The task is to find, among 9 crystals of space group P-43m that contain carbon, one with a lattice parameter a of 5.280 Å, to within 0.050 Å. Each candidate needs its own SevenNet-0 calculation in SevenNet.

The table gives the mean atomic mass, already known, for every candidate.

<table>
<tr><th>candidate</th><th>mean atomic mass (u)</th></tr>
<tr><td>Ge3Sn4C</td><td>88.1</td></tr>
<tr><td>ZrSn3C4</td><td>61.9</td></tr>
<tr><td>Ge3C5</td><td>34.7</td></tr>
<tr><td>GeSn4C3</td><td>72.9</td></tr>
<tr><td>GeC7</td><td>19.6</td></tr>
<tr><td>Si4GeC3</td><td>27.6</td></tr>
<tr><td>GePb4C3</td><td>117.2</td></tr>
<tr><td>SiGe3C4</td><td>36.8</td></tr>
<tr><td>Si4Ge3C</td><td>42.8</td></tr>
</table>

We pick candidates with a simple rule that holds for crystals of space group P-43m that contain carbon: a higher mean atomic mass usually comes with a larger lattice parameter a.

1. Si4GeC3 comes first, with a lattice parameter a of 4.665 Å.
2. Since the value falls short of the target, ZrSn3C4 comes next, with a higher mean atomic mass of 61.9 u. It gives 5.089 Å.
3. A straight line through the two latest results reaches the target at a mean atomic mass of about 77.4 u. The best match left is GeSn4C3 (72.9 u), and it yields 5.317 Å.

The value is close enough to 5.280 Å, so this crystal is the answer.